Using PBE in VASP 6.6.1, I searched for the biaxial strain in the (001) plane at which MgHg3SeS3 (Pm) has a strain normal to the plane of 1.116 %, to within 0.200 %. The available runs cover -2, -1, +1 and +2 % and nothing in between.

The first run, at +1 %, gives -1.080 %. At this point the value was too low, and it is known that a crystal that is stretched in a plane usually gets thinner across it. Following that, I tried -2 %, which gave 2.198 %.

By a linear estimate from the last two runs, the target lies near -1.0 %. I run the closest available setting, -1 %, and get 1.087 %. That is within the tolerance, so I ended the search here after three runs.